### Setting the volume per atom of NbWCN (Pm) through the choice of biaxial strain in the (001) plane

Target: a volume per atom of 12.786 Å³ for NbWCN (Pm), give or take 0.010 Å³. The setting to find is the biaxial strain in the (001) plane. Calculations are done with r2SCAN in VASP. The available settings are -1.5, -1, -0.5 and 0 %. There are no runs at any other setting.

We start at 0 %. That gives 12.872 Å³. We know that stretching a crystal usually gives it more volume. With the current value too high, that points to -1 %, and the run there gives 12.711 Å³. A linear estimate from the last two runs gives about -0.53 %. The closest available setting is -0.5 %, and it gives 12.791 Å³. That is within the tolerance, so the search stops here.